This search aims to find the pressure at which TaAsF8 (Cmmm) attains a density of 4.91 g/cm³, to within 0.03 g/cm³, using PET-OMat-S+D3(BJ) calculations in UPET. Because the runs could be performed only at 0, 0.5, 1, 1.5 and 2 GPa, the search for the wanted value is restricted to these settings.

A first calculation at 0 GPa gives 4.45 g/cm³. The value so far was too low. Because pressure raises the density, the next run used 1 GPa, which gave 4.79 g/cm³. Following a linear estimate of about 1.35 GPa from the last two runs, we take the closest available setting, 1.5 GPa, which gives 4.89 g/cm³. The value is therefore acceptable, and the search concludes after three runs in total.